Using PBEsol in the unnamed code, we calculate the Debye temperature of 11 crystals of space group P4/mmm that contain germanium one at a time until one lies within 10.00 K of 510.35 K.

For each candidate the mean nearest-neighbour distance is already known from previous calculations, as shown below.

```json
[
  {"candidate": "HfRu2Ge", "mean nearest-neighbour distance (Å)": 2.668},
  {"candidate": "CdGeSe2", "mean nearest-neighbour distance (Å)": 2.795},
  {"candidate": "BaGe2PbO6", "mean nearest-neighbour distance (Å)": 2.091},
  {"candidate": "Pd4SiGe", "mean nearest-neighbour distance (Å)": 2.458},
  {"candidate": "SiGePb6O2", "mean nearest-neighbour distance (Å)": 2.665},
  {"candidate": "Ba2ZrGeO6", "mean nearest-neighbour distance (Å)": 2.134},
  {"candidate": "Pt4SiGe", "mean nearest-neighbour distance (Å)": 2.471},
  {"candidate": "Ge2SnPbSe4", "mean nearest-neighbour distance (Å)": 2.913},
  {"candidate": "NiSiGe", "mean nearest-neighbour distance (Å)": 2.371},
  {"candidate": "NbMoGe4", "mean nearest-neighbour distance (Å)": 2.705},
  {"candidate": "ZrGeN2", "mean nearest-neighbour distance (Å)": 2.265}
]
```

For crystals of space group P4/mmm that contain germanium, earlier results link a larger mean nearest-neighbour distance to a lower Debye temperature in most cases. The choice of candidates follows this rule.

1. First we calculate SiGePb6O2: the Debye temperature is 177.00 K.
2. Since the value is below the target, the next choice is BaGe2PbO6, whose mean nearest-neighbour distance is smaller at 2.091 Å. The result is 538.83 K.
3. Drawing a straight line through the last two results gives a mean nearest-neighbour distance of about 2.136 Å for the target. Next, then, is Ba2ZrGeO6 (2.134 Å), with 555.13 K.
4. Ba2ZrGeO6 went the wrong way relative to the target. The mean nearest-neighbour distance does not tell the whole story, so the search continues. We need a lower value and therefore a larger mean nearest-neighbour distance. The next candidate, ZrGeN2 (2.265 Å), yields 507.38 K.

The result matches the target of 510.35 K, so this is the crystal sought. The search ends after four runs.